This section searches for the pressure that gives Al2Ru (I4/mmm) a density of 6.12 g/cm³, within 0.03 g/cm³, using PET-OMat-S in UPET 0.3.1. In this workflow the setting can take the values 0, 5, 10, 15 and 20 GPa and nothing in between.

At 5 GPa, the first calculation gives 6.30 g/cm³.

So far the result is too high, and pressure raises the density. The search therefore moves to 0 GPa, on the side that corrects this, and obtains 6.13 g/cm³.

This meets the target within the tolerance, and the search is complete after two runs.